To locate the pressure at which SrTiO3 (cubic perovskite) attains a maximum zone-centre phonon frequency without LO shift of 538.0 cm⁻¹ within 1.0 cm⁻¹, we performed AM05 calculations in SIESTA 5.4.2 at several settings. The setup permits computations at 0, 1.5, 3 and 4.5 GPa, and no further settings are included in the series.

A first calculation at 0 GPa gives a value of 531.5 cm⁻¹. With the first run placed at the outermost setting and its result below the target, every remaining candidate lies on one side. The next step is 1.5 GPa, and it gives 538.2 cm⁻¹. With this value inside the tolerance, the search is complete after two runs. An interpolation between the calculated points indicates that the value would equal 538.0 cm⁻¹ at roughly 1.46 GPa.